The aim here is to find the strain along [001] under uniaxial stress at which YNbCoAu (Amm2) has a volume per atom of 19.185 Å³ to within 0.006 Å³. We address this with SevenNet-l3i5 in SevenNet. Runs are available at -1.5, -0.75, 0, +0.75 and +1.5 % and at no other settings.

The first run, at 0 %, gives 19.142 Å³. The value so far is too low. Since stretching a crystal usually gives it more volume, the next run moved to +0.75 %, which gave 19.174 Å³.

Since the previous step had not gone far enough, we moved further in the same direction, to +1.5 %, which gives 19.205 Å³. We could not find a setting within the tolerance of the target. The neighbouring settings +0.75 % and +1.5 % give results on either side of 19.185 Å³, and +0.75 % is the closer one at 19.174 Å³. A linear estimate between them reaches the target near +1.02 %.